# Searching crystals that contain hafnium for a given volume per atom

Among 12 crystals that contain hafnium, one is wanted with a volume per atom of 9.92 Å³, give or take 0.60 Å³. The volume per atom comes from r2SCAN calculations in VASP, run for one candidate at a time.

The mean atomic mass of each candidate is already known and listed below.

\begin{tabular}{lr}
\hline
candidate & mean atomic mass (u) \\
\hline
Hf5NbN6 (P2/m) & 89 \\
ZrHfCN (Cm) & 74 \\
HfTi4N5 (I4/m) & 44 \\
ZrHfTi2N4 (I4/mmm) & 53 \\
Hf2VC3 (P2\_1/m) & 74 \\
Zr2HfPb3S9 (Cmmm) & 85 \\
Hf4GeSn3 (P-43m) & 143 \\
ZrHf2TiN4 (I-4m2) & 69 \\
Hf2TiGeO8 (Cm) & 50 \\
HfSi2GeO8 (P-1) & 36 \\
Zr3HfSe8 (Amm2) & 90 \\
HfCo2NiSi4 (Pm) & 58 \\
\hline
\end{tabular}

In earlier results for crystals that contain hafnium, the ones with a higher mean atomic mass mostly had a larger volume per atom as well. This serves as a guide for the search.

A first calculation for ZrHfCN yields a volume per atom of 12.27 Å³.

To bring the value down, a crystal with a lower mean atomic mass is needed. ZrHf2TiN4, with a mean atomic mass of 69 u, gives 11.24 Å³.

Since the result is above the target, a crystal with a lower mean atomic mass comes next. HfCo2NiSi4, at 58 u, gives 12.84 Å³.

This does not follow the rule of thumb: HfCo2NiSi4 moves away from the target. Other factors besides the mean atomic mass play a part, so more candidates are tried. To bring the value down, a crystal with a lower mean atomic mass is needed. Hf2TiGeO8, with a mean atomic mass of 50 u, gives 12.93 Å³.

With Hf2TiGeO8, the result went the wrong way. The mean atomic mass alone does not decide the outcome, and the search carries on. Since the result is above the target, a crystal with a lower mean atomic mass comes next. HfSi2GeO8, at 36 u, gives 9.24 Å³.

From a straight line through the last two points, the target corresponds to a mean atomic mass of roughly 39 u. Among the remaining crystals, HfTi4N5 with 44 u comes closest. It gives 9.99 Å³.

The result falls within the tolerance, so this crystal is the answer and no more candidates need checking.